## Finding the pressure that gives GaIn2Sb2As (P3m1) a chosen minimum optical phonon frequency

We look for the pressure at which the minimum optical phonon frequency of GaIn2Sb2As (P3m1) reaches 23.31 cm⁻¹, within 0.50 cm⁻¹, using PBE in VASP. Any run has to use one of 0, 1.5, 3, 4.5 and 6 GPa.

A first run at 3 GPa returns 29.09 cm⁻¹.

That is too high, and one run does not show which way to go, so a second run follows at 6 GPa. It gives 23.03 cm⁻¹.

Since this falls within the tolerance, no further run is needed.

An interpolation between runs gives about 5.86 GPa for exactly 23.31 cm⁻¹.